### Target ionisation energy within a group of films that contain antimony

Among 12 films that contain antimony, which one has an ionisation energy of 5.513 eV, within 0.040 eV? PBE calculations in Quantum ESPRESSO are run for one candidate at a time.

Mean nearest-neighbour distance for each candidate, from earlier calculations:

| candidate | crystal structure | film | mean nearest-neighbour distance (Å) |
|---|---|---|---|
| GaInSbAs(11-20) | R3m | 6.6 Å | 2.61 |
| GaIn2SbP2(11-20) | P3m1 | 4.3 Å | 2.48 |
| Al3SbAs2(110) | – | 12 Å, Sb at the surface | 2.49 |
| Al2InSbP2(010) | – | 12 Å, Sb at the surface | 2.43 |
| AlGa3Sb2As2(11-20) | P3m1 | 8.4 Å | 2.51 |
| BiSb(010) | P2_1/m | 11.2 Å | 2.91 |
| SrSb2O6(11-20) | P-31m | 8.1 Å | 2.02 |
| Al2SbP(11-20) | R3m | 4.1 Å | 2.40 |
| GaAgSbCl(11-20) | R3m | 4.4 Å | 2.46 |
| CdSb(001) | Pbca | 13.1 Å | 2.83 |
| AlSb(110) | zinc blende | 8.8 Å | 2.68 |
| CdSiSbN(11-20) | P3m1 | 7.8 Å | 2.03 |

For films that contain antimony, earlier results indicate that the ionisation energy is mostly lower where the mean nearest-neighbour distance is larger. The search uses this to decide which candidate to try.

1. First candidate: GaIn2SbP2(11-20), with 5.241 eV.
2. Too low. Next is a crystal with a smaller mean nearest-neighbour distance, Al2SbP(11-20) at 2.40 Å. Result: 5.537 eV.

This is the one that was looked for, with the target of 5.513 eV met.